Pressure required for a target mean nearest-neighbour distance in GaCuAg5Sn (Pmm2)

Calculations with PET-OMat-S in UPET 0.3.1 are used to find the pressure at which GaCuAg5Sn (Pmm2) has a mean nearest-neighbour distance of 2.81 Å, within 0.01 Å. No settings other than 0, 2.5, 5 and 7.5 GPa can be used for runs.

At 0 GPa, a value of 2.84 Å is obtained in the first run. The value obtained so far is too high. Since pressure usually brings the atoms closer together, 2.5 GPa was run next, and 2.81 Å was obtained. The tolerance is met, and the search is concluded after two runs.